I ask which of 12 crystals that contain yttrium has a minimum direct gap of 3.20 eV, within 0.10 eV, and calculate the minimum direct gap one candidate at a time with PBE in VASP.

The formation energy of each candidate is known from earlier calculations and is listed in the table below.

```
candidate,formation energy (eV/atom)
La2YAlO6 (Pm),-3.3013
YGaP2 (P-4m2),-0.6035
YSc2Ga2N5 (R3m),-1.0353
YAl3O6 (Pm),-3.0174
Y2ZrO5 (Cmcm),-3.5581
YSc2Ga2N5 (R-3m),-1.0393
YScAl2Ga4N8 (I-4m2),-0.8498
LaY4N5 (R-3m),-1.6245
YGaBN3 (P3m1),-0.3797
LaLuY2O6 (Cm),-3.5208
SrY4PbO8 (Amm2),-3.0639
Na3YMgSe4 (P-43m),-1.1261
```

For crystals that contain yttrium, earlier results indicate that the minimum direct gap is mostly smaller where the formation energy is higher. This guides my choice.

I begin with La2YAlO6 and find a minimum direct gap of 3.45 eV. Too high. A crystal with a higher formation energy comes next, namely SrY4PbO8 at -3.0639 eV/atom, which gives 3.19 eV. The value agrees with 3.20 eV within the tolerance, so this crystal is the answer to the search.